The volume per atom of MgZnO2 (P-6m2) as a function of biaxial strain in the (10-10) plane

For MgZnO2 (P-6m2), we seek the biaxial strain in the (10-10) plane at which the volume per atom comes to 10.99 Å³ within 0.01 Å³, using PBEsol calculations in GPAW. Calculations are available only at -2.25, -1.5, -0.75 and 0 %, so the answer must be chosen from these settings.

In the first run, at -1.5 %, the value obtained is 11.06 Å³.

The value so far is too high. Since stretching a crystal usually gives it more volume, the next run uses -2.25 %, which gives 10.99 Å³.

The result is within the tolerance, which ends the search after two runs.